The effective electron mass of ZrNCl (R-3m) should come to 0.82 mₑ, give or take 0.01 mₑ. We vary the biaxial strain in the (0001) plane and compute the effective electron mass with rev-vdW-DF2 in Quantum ESPRESSO 7.5. The search is limited to -4.5, -3, -1.5 and 0 %. Runs at other settings are not possible.

At -3 %, the first run gives 0.78 mₑ.

The result is below the target. A single run cannot tell the direction, so the next one is at 0 %. It gives 0.86 mₑ.

A linear estimate from the last two runs points to about -1.5 %. We run the nearest setting, -1.5 %, and get 0.82 mₑ.

That is close enough to 0.82 mₑ. The search stops after three runs.